# The lattice parameter a of CoCu2Ag3 (P4mm) as a function of pressure

The question is which pressure gives CoCu2Ag3 (P4mm) a lattice parameter a of 2.8071 Å, within 0.0020 Å. Runs at several settings with PBE in VASP answer it. For reference, the available settings are 0, 1.5, 3 and 4.5 GPa, and no others.

A first run is made at 3 GPa. The result is 2.7834 Å. So far the result is too low, and pressure usually shortens the lattice parameters. The search therefore continues with 1.5 GPa, and the value becomes 2.7949 Å. The last two points define a straight line that meets the target at about -0.1 GPa. At 0 GPa, the closest available setting, the value is 2.8074 Å. With this, the target of 2.8071 Å is reached within the tolerance, and no further runs are needed.